Among 9 crystals that contain zinc, one was sought with a formation energy of -0.4434 eV/atom, within 0.0700 eV/atom. The PBEsol calculations, run in VASP, took one candidate at a time.

Before the search, the mean atomic mass was on hand for all candidates:

| candidate | mean atomic mass (u) |
|---|---|
| Zn5TeSe2S2 (Imm2) | 67.7 |
| CeZn5 (P6/mmm) | 77.8 |
| MnZn2Al2Ni3 (P4/mmm) | 52.0 |
| BaZnSbF (P4/nmm) | 85.9 |
| Ba2Ca2Zn3HgO8 (P4/mmm) | 55.0 |
| Mg2ZnCdO4 (Pm) | 36.3 |
| MgZnO2 (Ima2) | 30.4 |
| Zn10TeSe3S6 (P1) | 60.5 |
| Zn2Sn2Te3Se (Cm) | 103.7 |

This rule held for crystals that contain zinc in earlier results: those with a higher mean atomic mass mostly had a higher formation energy. It shaped the order of the search. The search began with Ba2Ca2Zn3HgO8, which gave -1.9638 eV/atom. That was too low, so the next candidate had a higher mean atomic mass: Zn2Sn2Te3Se, with 103.7 u. It gave -0.2617 eV/atom. Too high, and the search moved to a lower mean atomic mass, choosing BaZnSbF (85.9 u), which gave -1.8193 eV/atom. The search ended without a match. Judging by the results so far and the rule that had guided the search, the crystal we wanted should have had a mean atomic mass between 85.9 u and 103.7 u, yet none of the untried candidates fell in that range. The closest result, after three runs, was that of Zn2Sn2Te3Se, at -0.2617 eV/atom.